**Selection from crystals of the WC type by maximum zone-centre phonon frequency without LO shift**

Which of 8 crystals of the WC type has a maximum zone-centre phonon frequency without LO shift of 388.3 cm⁻¹, within 10.0 cm⁻¹? The maximum zone-centre phonon frequency without LO shift is calculated for one candidate at a time with PET-OMat-S in UPET. Previously calculated bulk modulus for each candidate:

| candidate | bulk modulus (GPa) |
|---|---|
| CoPt | 207.81 |
| TaN | 340.74 |
| WP | 231.46 |
| VN | 347.54 |
| CoCu | 171.25 |
| NbN | 315.57 |
| FePd | 161.55 |
| TaP | 197.43 |

Earlier results for crystals of the WC type show that those with a higher bulk modulus mostly have a higher maximum zone-centre phonon frequency without LO shift. This guides the choice.

The search starts with FePd, which gives 237.8 cm⁻¹. To bring the value up, WP is taken next, with a higher bulk modulus of 231.46 GPa. It gives 388.7 cm⁻¹. The target value 388.3 cm⁻¹ is met by this crystal, and the search stops.